# Al2B3P2N3 (Cm): the pressure required for a specified lattice parameter b

Calculations with PBE in the unnamed plane-wave code were used to establish the pressure at which Al2B3P2N3 (Cm) attained a lattice parameter b of 2.993 Å, with a tolerance of 0.005 Å. The grid of settings comprised 0, 5, 10, 15 and 20 GPa only.

The search began at 0 GPa, where the value was 3.079 Å.
The result was too high. It is known that pressure usually shortens the lattice parameters. The search therefore moved to 10 GPa, and this run gave 3.020 Å.
The straight line through the previous two runs crossed the target at about 14.6 GPa. At 15 GPa, the setting nearest to this, the value was 2.995 Å.
This was within the tolerance, and the search ended.